# Target volume per atom among crystals of space group P6_3/mmc that contain oxygen

The aim is to find, among 10 crystals of space group P6_3/mmc that contain oxygen, a crystal whose volume per atom is 11.1 Å³ within 0.4 Å³. Each candidate is calculated in turn with r2SCAN in VASP. The candidates and their known mean atomic masses are listed below.

<table>
<tr><th>candidate</th><th>mean atomic mass (u)</th></tr>
<tr><td>SrO</td><td>52</td></tr>
<tr><td>Ti2O</td><td>37</td></tr>
<tr><td>ZnO</td><td>41</td></tr>
<tr><td>Zr3O</td><td>72</td></tr>
<tr><td>SnO</td><td>67</td></tr>
<tr><td>InO2</td><td>49</td></tr>
<tr><td>PbO</td><td>112</td></tr>
<tr><td>NiO2</td><td>30</td></tr>
<tr><td>Hf2O</td><td>124</td></tr>
<tr><td>MgO</td><td>20</td></tr>
</table>

For crystals of space group P6_3/mmc that contain oxygen, earlier results link the mean atomic mass to the volume per atom. Those with a higher mean atomic mass mostly have a larger volume per atom. The search makes use of this trend.

Candidate 1 is Zr3O. Its volume per atom is 17.9 Å³. Too high a result calls for a lower mean atomic mass. The candidate MgO, at 20 u, gives 10.9 Å³. This crystal meets the target within the tolerance. The search is complete.